Tuning the mean nearest-neighbour distance of CsLaTi2S6 (P-6m2) by pressure

For CsLaTi2S6 (P-6m2), the aim is a mean nearest-neighbour distance of 2.577 Å within 0.002 Å, reached by varying the pressure. The runs use PET-OMat-S in UPET. Runs can be carried out at 0, 1.5, 3 and 4.5 GPa, and at no other setting.

At 3 GPa, the initial run gives 2.589 Å. It is known that pressure usually brings the atoms closer together. As the result so far is too high, the search moves to 4.5 GPa, where the value is 2.578 Å. This satisfies the tolerance, which concludes the search.